Choosing the biaxial strain in the (001) plane for a desired mean nearest-neighbour distance in Mn2Fe3 (Fmmm)

The target is a mean nearest-neighbour distance of 2.34 Å for Mn2Fe3 (Fmmm), with a tolerance of 0.01 Å, and the setting to be varied is the biaxial strain in the (001) plane. The calculations are done with PBEsol in VASP 6.6.1. For this question, the available settings are -3.6, -2.4, -1.2 and 0 %. Runs at any setting in between cannot be made.

The first calculation, at −3.6 %, gives 2.30 Å. So far the value is too low. Since stretching a crystal usually moves its atoms apart, the next setting should lie on the side that corrects this, and −1.2 % was chosen. It gave 2.36 Å. A straight line through the last two results reaches the target at about −2.0 %. The nearest available setting is −2.4 %, which gives 2.33 Å. This is within the tolerance, and the search ends here after three runs.